Worked exercise: using revPBE+D3 in SIESTA 5.4.2, determine the biaxial strain in the (001) plane for which the in-plane stress of GeO2 (rutile) equals -6.782 GPa to within 0.600 GPa. The settings at which a run can be made are -2, -1, +1 and +2 %, and none besides.

The opening run is made at +2 %, and it returns 4.990 GPa. It is known that more stretching needs more tensile stress. With the present result too high, that points us towards +1 %, and the calculation there gives 2.486 GPa.

A linear estimate from the last two runs puts the target at roughly -2.7 %. The nearest setting we can use is -2 %, and there the result is -6.762 GPa. The value is now close enough to -6.782 GPa, and no further runs are needed.